**Target minimum direct gap: candidates from crystals of space group I-4m2**

Runs with PBE in SIESTA are made on 14 crystals of space group I-4m2, one candidate at a time, to find one with a minimum direct gap of 0.638 eV to within 0.100 eV.

Values of volume per atom already calculated for the candidates:

```
candidate     volume per atom (Å³)
Al6GaSb7                    30.395
B3SbP2                      14.024
Al3Ga2In2As7                25.666
La3Ti2N3O4                  13.605
Zn4CdSe5                    24.504
Al2GaSb3                    30.544
Al3Ga2In2P7                 22.710
LuTaO4                      14.632
Ga5AsP4                     21.828
ZrSi2GeO8                   10.621
Cd4HgS5                     26.402
YTaO4                       15.018
Al3Ga2In2Sb7                32.230
Hf2SiGeO8                   11.555
```

Previous results suggest that, for crystals of space group I-4m2, the minimum direct gap is mostly smaller where the volume per atom is larger. Candidates are picked with this in mind.

A first run on Cd4HgS5 returns a minimum direct gap of 0.801 eV. Since that is too high, Al6GaSb7 is run next for its larger volume per atom (30.395 Å³). It gives 0.976 eV. Al6GaSb7 does not follow the rule of thumb: its result is further from the target. Volume per atom alone is not enough to guide the choice, and we go on. Since that is too high, Al3Ga2In2Sb7 is run next for its larger volume per atom (32.230 Å³). It gives 0.206 eV. By a linear estimate the target sits at a volume per atom of about 31.200 Å³, so the next candidate is Al2GaSb3, with 30.544 Å³, the nearest of those left. Result: 0.616 eV. This crystal meets the target of 0.638 eV, so no further candidates need checking.